Among 11 crystals of space group P-6m2 that contain silver, which one has a density of states near the Fermi level of 1.14 states/eV per atom, within 0.02 states/eV per atom? PBE calculations in GPAW are run for one candidate at a time. The volume per atom of each candidate is known from earlier calculations. The table lists them.

| candidate | volume per atom (Å³) |
|---|---|
| CoAg3 | 16.2 |
| Al2CuAg | 15.4 |
| TiAl2Ag | 16.6 |
| Al6CoAg | 16.1 |
| Ag6SeC | 18.3 |
| CoCuAg2 | 14.8 |
| AlCo2Ag | 13.4 |
| Al2NiAgSn2 | 19.9 |
| Sr2AgAuP2 | 23.8 |
| Ag6TeC | 19.7 |
| Mg2In3Ag3 | 20.8 |

For crystals of space group P-6m2 that contain silver, earlier results indicate that the density of states near the Fermi level is mostly lower where the volume per atom is larger. The search uses this to decide which candidate to try.

Run 1 is TiAl2Ag. Its density of states near the Fermi level comes out as 0.51 states/eV per atom. Too low, so the search moves to a smaller volume per atom. AlCo2Ag has 13.4 Å³ and gives 1.13 states/eV per atom. That matches 1.14 states/eV per atom. Search done after two runs.